The aim is to identify, among 13 crystals that contain phosphorus, a crystal with a minimum direct gap within 0.070 eV of 0.808 eV. The minimum direct gap is obtained with SCAN in GPAW for a single candidate at a time. Before these calculations, the structures were relaxed with a different method, PBE.

The mean atomic mass is already known for each candidate and is listed below:

| candidate | mean atomic mass (u) |
|---|---|
| Al6As5P (P31m) | 47.29 |
| Al3As2P (Imm2) | 43.63 |
| BP (zinc blende) | 20.89 |
| Ga2AsP (R3m) | 61.34 |
| Ga2AsP (C2/m) | 61.34 |
| AlGa2AsP2 (P3m1) | 50.55 |
| BaCd2P2 (P-3m1) | 84.82 |
| AlGa2SbP2 (I-4m2) | 58.36 |
| Al5GaAsP5 (Cm) | 36.20 |
| Al3As2P (P3m1) | 43.63 |
| Al3As2P (I-4m2) | 43.63 |
| GaInAsP (P3m1) | 72.61 |
| AuSn2PO6 (Pmm2) | 56.14 |

The selection is guided by a trend found earlier for crystals that contain phosphorus: those with a higher mean atomic mass tend to have a smaller minimum direct gap. Starting with AlGa2SbP2, one obtains a minimum direct gap of 0.664 eV. This is too low, so a crystal with a lower mean atomic mass is taken next: AuSn2PO6, whose mean atomic mass is 56.14 u. It gives 0.665 eV. Since the value is too low, AlGa2AsP2 is calculated next, its mean atomic mass (50.55 u) being lower. The result is 1.465 eV. The search ends without a match. From the results so far and the rule that guided the search, the wanted crystal should have a mean atomic mass between 50.55 u and 56.14 u. None of the untried candidates falls in that range. The closest result was that of AuSn2PO6, at 0.665 eV.